At what biaxial strain in the (001) plane does the volume per atom of Zr3HfTi2N6 (Amm2) reach 11.8 Å³, within 0.1 Å³? Calculations with r2SCAN in VASP answer this. Runs are possible only at -3, -1.5, 0, +1.5 and +3 %.

Start at 0 %. This gives 11.3 Å³. The value so far is too low. Since stretching a crystal usually gives it more volume, the next setting is +3 %. It gives 11.8 Å³. This is within the tolerance. The search ends.